A search among crystals of space group P-3m1 for a chosen volume per atom

In this section, 12 crystals of space group P-3m1 were searched for one with a volume per atom of 12.1 Å³ to within 0.2 Å³. The runs were made one after another with EAM in LAMMPS.

Before the search, the mean atomic mass of every candidate was available. These values are listed in the table that follows.

| candidate | mean atomic mass (u) |
|---|---|
| W2Mo | 154.54 |
| Ni2Pt | 104.16 |
| Fe3Co2Ni | 57.35 |
| Fe3Co2Pd | 65.30 |
| Co2Pd | 74.76 |
| Cu2Ag | 78.32 |
| Fe3Co2Pt | 80.08 |
| CoNi2 | 58.77 |
| Co2NiW3 | 121.35 |
| Ni5Pd | 66.65 |
| Ta2W | 181.91 |
| Al3Ag2 | 59.34 |

The selection was guided by earlier results for crystals of space group P-3m1, in which the volume per atom was mostly larger where the mean atomic mass was higher. The first crystal calculated was Ta2W. Its volume per atom came out at 17.2 Å³. Too high a value led to Ni2Pt, whose mean atomic mass of 104.16 u was lower. The calculation gave 12.0 Å³. This crystal was therefore the one sought, and the search ended after two runs.